### Searching films that contain barium for a given electron affinity

The aim is to find, among 16 films that contain barium, a crystal whose electron affinity is 1.6 eV to within 0.1 eV. Candidates were calculated one after another using PBEsol in GPAW. The following table lists the band gap of each candidate, taken from earlier calculations.

| candidate | crystal structure | film | band gap (eV) |
|---|---|---|---|
| BaSeS3(001) | P2_1/m | 20.4 Å | 0.88 |
| BaCl2(010) | Pnma | 7.0 Å | 5.17 |
| BaSr4O5(010) | Immm | 7.8 Å | 2.19 |
| BaLa2ZrO6(001) | P2_1/c | 12.0 Å | 2.66 |
| Ba2PbSe3(001) | – | 9 Å, Ba at the surface | 1.20 |
| BaS(110) | rock salt | 13.7 Å | 1.75 |
| BaGa2As2(010) | P2_1/c | 19.7 Å | 0.86 |
| BaNaBi(10-10) | P-62m | 14.8 Å | 0.37 |
| Ba2HF3(11-20) | R3m | 8.7 Å | 3.34 |
| BaHfAg2O4(010) | C2/m | 8.5 Å | 1.87 |
| BaAg2SnSe4(010) | I222 | 3.7 Å | 1.82 |
| Ba2LaNbO6(010) | C2/m | 6.1 Å | 2.38 |
| BaCa2F6(10-10) | P-3m1 | 10.5 Å | 5.74 |
| BaClF(100) | P4/nmm | 4.3 Å | 5.63 |
| BaSrO2(110) | P4/mmm | 8.0 Å | 1.93 |
| BaSbBr(010) | Fdd2 | 5.1 Å | 0.93 |

Among films that contain barium, a larger band gap has in earlier results mostly gone together with a smaller electron affinity, and the search makes use of this.

The value obtained for Ba2PbSe3(001), the starting candidate, is 2.6 eV. The value lies above the target. Ba2HF3(11-20), whose band gap is larger at 3.34 eV, is therefore calculated next and gives 0.7 eV. Linear estimate from the last two points: target at a band gap of about 2.33 eV. Closest remaining candidate: Ba2LaNbO6(010), at 2.38 eV. Result: 2.3 eV. Linear estimate from the last two results: a band gap of about 2.80 eV. The closest remaining candidate is BaLa2ZrO6(001), at 2.66 eV. It gives 1.6 eV. Since the value is within the tolerance, this crystal is identified as the one sought, and no further candidates need to be examined.